Runs with PBEsol in the unnamed plane-wave code are used to determine the pressure at which KCuH2O2 (C2) has an effective electron mass of 0.82 mₑ, within 0.01 mₑ. Results can only be obtained for 0, 2.5, 5 and 10 GPa.

At 0 GPa, the first calculation gives 0.88 mₑ. A value above the target from the first run, taken at an end of the range, leaves only one direction open. Next in that direction is 5 GPa, with a result of 0.78 mₑ. A linear estimate from the last two runs puts the target at roughly 3.0 GPa. The closest setting available is 2.5 GPa, and it gives 0.82 mₑ. This meets the target within the tolerance, so the search is complete after three runs.